# Tuning the lattice parameter c of MgGeO2 (P4mm) by pressure

The question is which pressure brings the lattice parameter c of MgGeO2 (P4mm) to 4.0145 Å, with a tolerance of 0.0400 Å. It is answered with rev-vdW-DF2 calculations in VASP. Only the following settings can be computed: 0, 1.5, 3 and 6 GPa.

The search begins at 0 GPa, which gives 4.3630 Å. The value so far is too high. Since pressure usually shortens the lattice parameters, the next setting is 1.5 GPa, which gives 4.0812 Å. The last step went the right way but not far enough, so the next run is at 3 GPa. It gives 3.9059 Å. None of the available settings reaches 4.0145 Å within the tolerance. The target lies between the results of the adjacent settings 1.5 GPa and 3 GPa, and 1.5 GPa is the closer of the two at 4.0812 Å. Linear interpolation gives an estimate of about 2.1 GPa.